**Tuning the mean nearest-neighbour distance of Cr3MoO8 (Cmmm) by pressure**

Using SevenNet with SevenNet-0, we searched for the pressure that brought the mean nearest-neighbour distance of Cr3MoO8 (Cmmm) to 1.9457 Å, within a tolerance of 0.0010 Å. Only the settings 0, 1.5, 3 and 6 GPa were available for the calculations.

The starting point was 1.5 GPa, with a result of 1.9405 Å. It is known that pressure usually brings the atoms closer together. As the current value was too low, 0 GPa was tried next and yielded 1.9457 Å. The result was accordingly accepted as matching the target of 1.9457 Å, and the search was stopped.